**Adjusting the pressure to reach a required volume per atom of Na2S (antifluorite)**

For Na2S (antifluorite), the pressure is sought at which the volume per atom comes to 22.0 Å³ (within 0.2 Å³). Calculations with PET-MAD-S 1.6 in UPET were used for this. Runs can only be performed at the following settings: 0, 1.5, 3 and 6 GPa.

The first run, at 0 GPa, gives 23.0 Å³. The value so far is too high. Since pressure lowers the volume per atom, the next run uses 1.5 GPa, which gives 21.9 Å³. The target of 22.0 Å³ is thus met within tolerance, and the search stops here.